The aim here is to identify, among 11 crystals that contain selenium, a crystal whose density equals 5.45 g/cm³ within 0.10 g/cm³. Candidates are calculated one after another with PBE in VASP. Known values of the mean atomic mass for all candidates are collected in the table below.

| candidate | mean atomic mass (u) |
|---|---|
| CaZrSe3 (I4/mcm) | 74 |
| Te2Se (Pn-3m) | 111 |
| Na2Se3 (P-3m1) | 57 |
| Sn3Se (Cu3Au type) | 109 |
| Pb3Te2Se (P-3m1) | 159 |
| SbSe5 (Cmmm) | 86 |
| Cd3SeS2 (P6/mmm) | 80 |
| SbSe2 (P6mm) | 93 |
| Be3Te2Se (P6/mmm) | 60 |
| Sn2Se (P4/nmm) | 105 |
| TiInSe3 (cubic perovskite) | 80 |

Earlier results for crystals that contain selenium show that those with a higher mean atomic mass mostly have a higher density, and this guides the choice of candidates.

The first candidate is Sn3Se, for which the density comes out as 6.73 g/cm³.

Being too high, this value points to a crystal with a lower mean atomic mass. Cd3SeS2, with 80 u, is calculated next and gives 5.39 g/cm³.

The result matches the target of 5.45 g/cm³, so this crystal is the one sought.